The aim is to find the biaxial strain in its plane at which ZrHf2S6 (single layer) has a minimum direct gap of 1.919 eV, within 0.010 eV. The runs were made with HSEsol in VASP 6.6.1. The crystal structures had been relaxed with PBEsol before these calculations. The choice is limited to -0.75, 0, +0.75 and +1.5 %, since these are the only settings at which runs can be made.

A first run is made at 0 %. It gives 2.006 eV.
This lies above the target. To see which way the value moves, a second run is made at -0.75 %, which gives 1.915 eV.
This meets the target of 1.919 eV within the tolerance, and no further runs are needed.